The aim of this series is to determine at which pressure the minimum optical phonon frequency of HfBrN (Pmmn) reaches 53.4 cm⁻¹, within 0.4 cm⁻¹. Calculations with PBE+D3(BJ) in VASP are used to answer this. Runs are possible at 0, 2, 4, 6 and 8 GPa and at no other settings.

The initial run was made at 0 GPa and produced 57.3 cm⁻¹. The first run used the setting at one end of the range, and its value came out too high. That leaves only the settings on one side, so 4 GPa is tried next. It gives 53.2 cm⁻¹. This lies within the tolerance of the target, and the search is concluded after two runs. If the runs are interpolated, 53.4 cm⁻¹ exactly is expected at approximately 3.80 GPa.